Which of 12 crystals of two elements has a transverse speed of sound of 3.07 km/s, within 0.10 km/s? The transverse speed of sound is calculated for one candidate at a time with MACE-MPA-0 in MACE. Values of the mean nearest-neighbour distance, known from earlier calculations, are listed for all candidates below.

```
candidate    structure  mean nearest-neighbour distance (Å)
Nb3Al             R-3m                               2.8088
CaEu           WC type                               3.9104
CuCl       zinc blende                               2.3520
Mn3Co5            P3m1                               2.4266
MnS          rock salt                               2.5586
Si9C               R3m                               2.2336
FePd4             R-3m                               2.6830
FeCu          I4_1/amd                               2.5533
FeMo         CsCl type                               2.5933
MoB2          I4_1/amd                               1.9649
CaPb3       Cu3Au type                               3.5008
CoCu              C2/m                               2.4590
```

In earlier results for crystals of two elements, the mean nearest-neighbour distance and the transverse speed of sound mostly move in opposite directions, so that a larger mean nearest-neighbour distance tends to accompany a lower transverse speed of sound. This informs the choice of candidate.

1. The first candidate is FeCu, with a transverse speed of sound of 2.58 km/s.
2. The value lies below the target. Moving to a smaller mean nearest-neighbour distance, the next choice is Si9C (mean nearest-neighbour distance: 2.2336 Å), with the result 4.36 km/s.
3. A linear estimate places the target at a mean nearest-neighbour distance of about 2.4653 Å. The closest remaining choice, CoCu with 2.4590 Å, returns 2.79 km/s.
4. A straight line through the last two results puts the target at a mean nearest-neighbour distance of about 2.4188 Å. Of the remaining candidates, Mn3Co5 comes closest (2.4266 Å), and it gives 3.01 km/s.

This is the crystal that was sought, and the search ends here.